We seek the thickness of a film with (010) faces at which NbW (Cmmm) has a density of states near the Fermi level of 0.73 states/eV per atom, to within 0.01 states/eV per atom. The density of states near the Fermi level is calculated with HSE06 using VASP 6.6.1. All structures had been relaxed with r2SCAN before these calculations were made. Consider only 4.5, 6.8, 9.1 and 11.3 Å, since runs at any other setting are not possible here.

A first calculation at 9.1 Å gives 0.61 states/eV per atom. This is too low. One run does not show which direction raises the value, so a second run is made at 6.8 Å. It gives 0.73 states/eV per atom. This meets the target of 0.73 states/eV per atom within the tolerance. The search ends after two runs.